Question: which biaxial strain in the (010) plane brings the minimum direct gap of Cs2Pb2I3Br3 (Cmmm) to 1.458 eV, within 0.010 eV? We use PBEsol calculations in the unnamed plane-wave code to find out. You can run the calculation at -0.75, 0, +0.75 and +1.5 %, but at no other setting.

The search starts at 0 %, with a result of 1.299 eV. This is too low. One run does not show which way to go. So we make a second run at +0.75 %. It gives 1.378 eV. From the last two runs, a straight line points to about +1.51 %. We use +1.5 %, the nearest available setting. The result is 1.453 eV. This is close enough to 1.458 eV. We stop after three runs.